The goal is a minimum direct gap of 4.2 eV, within 0.1 eV. There are 12 crystals that contain barium to choose from, and each is calculated with G0W0@PBE in VASP only when needed. Structures were not relaxed with the method used here but earlier, with LDA. The following table gives the mean atomic mass, which is known in advance for all candidates:

| candidate | structure | mean atomic mass (u) |
|---|---|---|
| BaZr2PbO6 | P4/mmm | 62 |
| Ba2HfTiO6 | P4/mmm | 60 |
| BaSrTiSnO6 | Pmm2 | 49 |
| BaCdAsF | P4/nmm | 86 |
| BaO | rock salt | 77 |
| BaSe | rock salt | 108 |
| BaCdSbF | P4/nmm | 98 |
| BaTe | rock salt | 132 |
| BaSrTi2O6 | Fm-3m | 42 |
| BaZr2PbO6 | Cmmm | 62 |
| BaSrTi2O6 | P4/mmm | 42 |
| Ba2ZrTiO6 | P4mm | 51 |

Earlier results for crystals that contain barium show that those with a higher mean atomic mass mostly have a smaller minimum direct gap, and this guides the choice.

As a first candidate, BaSrTiSnO6 gives 5.1 eV. With the value above the target, BaO is chosen for its higher mean atomic mass of 77 u. It yields 3.1 eV. Too low. A lower mean atomic mass is needed, so Ba2ZrTiO6 (51 u) is next, giving 4.2 eV. Since the result lies within the tolerance, the search is over and this crystal is the one sought.